For Co2Ru4WMo (P-6m2), we search for the biaxial strain in the (0001) plane that gives a volume per atom of 14.040 Å³ within 0.030 Å³, calculating each setting with PET-OMat-S in UPET 0.3.1. Keep in mind that calculations are available only at -2, -1, 0, +1 and +2 %, so the answer has to be one of these settings.

The calculation at -2 % comes out at 13.361 Å³. So far the result is too low. Recall that stretching a crystal usually gives it more volume. Following that, we try 0 % next and obtain 13.700 Å³. The linear estimate through the last two runs is about +2.0 %. At +2 %, the nearest setting available, the result is 14.051 Å³. The result lies within the tolerance, and we are done.